The pressure at which CdS (zinc blende) reaches a given lattice parameter a

At what pressure does the lattice parameter a of CdS (zinc blende) come to 5.7382 Å, within 0.0100 Å? This is answered by calculations with PBEsol, carried out in CP2K 2026.2. The settings covered by the runs are 0, 2, 4 and 8 GPa. No other settings can be checked with this data.

The first run, at 8 GPa, gives 5.6494 Å. So far the value is too low. It is known that pressure usually shortens the lattice parameters. This points to 4 GPa as the next setting, and the run there gives 5.7361 Å. Since this falls within the tolerance, the search is complete.